To identify, among 11 crystals of four elements, a crystal with a formation energy of −0.7339 eV/atom to within 0.0300 eV/atom, PBE+D3(BJ) calculations in the unnamed plane-wave code are carried out for one candidate after another. For each candidate the volume per atom has been computed before, and the results are set out here.

| candidate | volume per atom (Å³) |
|---|---|
| Ga3In3Te4Se2 (Cm) | 30.995 |
| GeSn2Se3S3 (P3m1) | 22.934 |
| Mo4TeSe4S3 (P3m1) | 19.249 |
| Ti2TeSe2S (P3m1) | 21.619 |
| Al3GaTe2Se2 (P3m1) | 27.360 |
| Ga2Cu2TeSe3 (R3m) | 22.474 |
| LiNbNCl (P-6m2) | 12.677 |
| YPbPI2 (P-6m2) | 41.549 |
| TiGePTe2 (R3m) | 22.204 |
| TiMoSe2S2 (P-6m2) | 19.030 |
| GeSnSe3S (Cm) | 23.079 |

Which candidate to try is decided with reference to crystals of four elements, for which earlier work shows that a larger volume per atom is mostly accompanied by a higher formation energy.

We begin with Ga2Cu2TeSe3, which gives −0.1029 eV/atom. The next candidate, LiNbNCl, has a smaller volume per atom, namely 12.677 Å³, since the last result was too high. Its value is −0.9624 eV/atom. This is too low, so a crystal with a larger volume per atom is taken next: TiMoSe2S2, whose volume per atom is 19.030 Å³. It gives −0.9537 eV/atom. The value lies below the target, and TiGePTe2, whose volume per atom of 22.204 Å³ is larger, is tried next. The result is −0.3644 eV/atom. A straight line through the last two results puts the target at a volume per atom of about 20.214 Å³. Of the remaining candidates, Mo4TeSe4S3 comes nearest (19.249 Å³), and it gives −0.7304 eV/atom. The result agrees with the target of −0.7339 eV/atom to within the tolerance, so this crystal is the one required.